The aim is to find, among 16 crystals that contain molybdenum, one with a maximum atomic spin moment of 1.09 μB to within 0.10 μB. Each candidate was calculated in turn with PBE in VASP 6.6.1. The geometries used here come from an earlier relaxation with PBEsol.

The table gives the density of states near the Fermi level of each candidate, taken from earlier calculations.

| candidate | structure | DOS within 0.2 eV of the Fermi level (states/eV per atom) |
|---|---|---|
| CoNi2Mo | F-43m | 1.078 |
| NbV2MoS6 | R3 | 0.620 |
| Li7Mo | Fm-3m | 0.469 |
| In2FeCu4Mo | R-3m | 0.818 |
| Fe2Mo2N | P4/mmm | 0.916 |
| MoO2 | rutile | 0.366 |
| Mn3Zn4Mo | P4/mmm | 0.539 |
| Ag6Mo | Fm-3m | 0.471 |
| FeMoB2 | Pmc2_1 | 0.602 |
| InFeCuMo | P4mm | 0.779 |
| Co3Mo | Cu3Au type | 0.760 |
| Co2RhMo | P4/mmm | 0.787 |
| Cr3Mo3Pb2 | R32 | 0.830 |
| CoCuAgMo | F-43m | 1.038 |
| FeMoSi2 | P2_1 | 0.763 |
| Ti2Cr2MoN5 | R3m | 0.585 |

Among earlier results for crystals that contain molybdenum, those with a higher density of states near the Fermi level mostly have a smaller maximum atomic spin moment, which guides the choice here. First up is Ti2Cr2MoN5: its maximum atomic spin moment comes out at 2.55 μB. Above the target, hence a higher density of states near the Fermi level: Cr3Mo3Pb2, with 0.830 states/eV per atom, gives 1.13 μB. This meets the target of 1.09 μB, so it is the crystal in question.